Finding the biaxial strain in the (001) plane at which TiRu2W (P4/mmm) reaches a target volume per atom

Here the biaxial strain in the (001) plane is varied until the calculated volume per atom of TiRu2W (P4/mmm) lies within 0.03 Å³ of 14.42 Å³. All runs use r2SCAN in GPAW 26.7.0. The available settings are -4.5, -3, -1.5 and 0 %, and runs at any other setting are not possible.

At 0 %, the starting point, the result is 14.61 Å³.

It is known that stretching a crystal usually gives it more volume. With the value so far too high, the workflow continues on the side this indicates and calculates -1.5 %, which yields 14.42 Å³. With this, the target of 14.42 Å³ is met within the tolerance, and no further runs are needed.